Among 12 crystals of space group P-3m1, we look for one whose Debye temperature lies within 20 K of 202 K. The calculations use MACE at the MACE-MPA-0 level, one candidate at a time.

The candidates, with their known values of mean atomic mass, are as follows.

```
candidate   mean atomic mass (u)
Na3Bi2PS6                   59.2
AlGa3Ag4O8                  49.7
HfTi2C3                     51.7
VMoTe2                     100.5
TiMnSb2                     86.6
Nb6CN2                      66.4
Sc2AlN3                     26.5
CuPdSn2                    101.8
Ca2MgO3                     25.4
Sc2InN3                     41.1
ScGaCu2O4                   38.2
Sc2GaN3                     33.6
```

Earlier results for crystals of space group P-3m1 show that those with a higher mean atomic mass mostly have a lower Debye temperature, and this guides the choice of the next candidate.

We begin with Sc2InN3, which gives 628 K. As the value exceeds the target, a crystal with a higher mean atomic mass is chosen next. This is TiMnSb2, at 86.6 u, and the result is 275 K. Linear estimate for the mean atomic mass at the target: about 96.0 u. Nearest remaining candidate: VMoTe2, at 100.5 u, giving 257 K. The result lies above the target. We therefore move to a higher mean atomic mass and try CuPdSn2 (101.8 u), which gives 200 K. This crystal meets the target of 202 K, which concludes the search after four runs.